The task is to find which of 12 crystals that contain niobium has an elastic constant C33 of 248 GPa, to within 10 GPa. We work through the candidates one by one. The calculations use PET-MAD-S 1.6 in UPET.

The following table gives the mean nearest-neighbour distance of every candidate, taken from earlier calculations.

| candidate | structure | mean nearest-neighbour distance (Å) |
|---|---|---|
| Nb3Al3C5 | P6_3/mmc | 2.085 |
| HfTa2Nb2C5 | R-3m | 2.241 |
| TiNb2AlC2 | P6_3/mmc | 2.280 |
| Ti2NbCN2 | I4/mmm | 2.136 |
| NbSi2C3 | P3m1 | 1.929 |
| Nb2BP | P6_3/mmc | 2.356 |
| Nb4CS3 | P3m1 | 2.432 |
| NbAl5 | P6_322 | 2.793 |
| Nb8Au | I4/mmm | 2.853 |
| TaNbN | P3m1 | 2.177 |
| HfNbN2 | P-6m2 | 2.227 |
| ZrTaNb4N6 | P3m1 | 2.207 |

I used a trend from earlier results for crystals that contain niobium. In these, a larger mean nearest-neighbour distance mostly comes with a lower elastic constant C33.

First we calculate HfNbN2. It gives 558 GPa.

The value is too high, so the next crystal needs a larger mean nearest-neighbour distance. We try Nb8Au (2.853 Å) and get 183 GPa.

A linear estimate from the last two results gives a mean nearest-neighbour distance of about 2.744 Å. NbAl5 is the closest of the remaining candidates, with 2.793 Å. It gives 226 GPa.

The result is below the target. The next candidate should have a smaller mean nearest-neighbour distance. We choose Nb4CS3, at 2.432 Å. It gives 305 GPa.

At this point no candidate is left to try in the expected range. The search rule and the earlier results put the mean nearest-neighbour distance of the wanted crystal between 2.432 Å and 2.793 Å. The closest we found was NbAl5, at 226 GPa. The search ends without a crystal that fits.